Which of 9 crystals of space group P4mm has a bulk modulus of 193.5 GPa, within 6.0 GPa? The bulk modulus is calculated with r2SCAN in the unnamed code, one candidate at a time. Known values of the formation energy, from earlier calculations:

| candidate | formation energy (eV/atom) |
|---|---|
| TiTaW2 | -0.001 |
| La2AsClF2 | -3.145 |
| AlCuIrRu | -0.207 |
| TiAlPt2 | -0.927 |
| NbWSi3Ge | -0.294 |
| NaTi2BiO6 | -2.644 |
| TaAlNiIr | -0.651 |
| ZrHfTi2N4 | -1.889 |
| Al3CoNiPt | -0.721 |

Among crystals of space group P4mm, a higher formation energy has mostly gone with a higher bulk modulus in earlier results. The choice follows this trend.

Starting with AlCuIrRu gives 233.6 GPa.

The last result is too high. A lower formation energy points to TiAlPt2 (-0.927 eV/atom), which gives 174.1 GPa.

The last two results, joined by a straight line, reach the target at a formation energy of about -0.692 eV/atom. Of those left, Al3CoNiPt (-0.721 eV/atom) is closest. It gives 193.6 GPa.

That matches 193.5 GPa within the tolerance. The search stops after three runs.